Using ABINIT with PBEsol, we search for the biaxial strain in the (001) plane at which the volume per atom of KNaTa2O6 (Amm2) comes to 12.898 Å³ within 0.040 Å³. The calculations are limited to a fixed set of settings, namely 0, +1.5, +3 and +4.5 %.

A first calculation at 0 % yields 12.388 Å³.

It is well established that stretching a crystal usually gives it more volume. With the current value too low, the sensible next choice is +1.5 %, and it yields 12.631 Å³.

A straight line through the last two runs reaches the target at about +3.1 %. The nearest available setting is +3 %, which gives 12.875 Å³.

This meets the tolerance, and the search ends here, having taken three runs in total.